# Tuning the volume per atom of In2Au (antifluorite) by biaxial strain in the (111) plane

The aim is to find the biaxial strain in the (111) plane at which the volume per atom of In2Au (antifluorite) reaches 24.21 Å³, within 0.04 Å³. This is determined with PBEsol calculations in the unnamed plane-wave code. Runs are available at 0, +1, +2 and +3 % and at no intermediate or further settings.

A first run at 0 % results in 23.36 Å³. So far the result is too low. From physics, stretching a crystal usually gives it more volume. Accordingly, +1 % was run next, and it gave 23.58 Å³. The straight line through the two most recent results crosses the target at about +3.9 %. At +3 %, the nearest setting available, the result is 24.19 Å³. This is sufficiently close to the target of 24.21 Å³, so the search ends after three runs.

For reference, the runs described above are collected in the table below in the order in which they were made.

```
strain (%)  volume per atom (Å³)
0                          23.36
1                          23.58
3                          24.19
```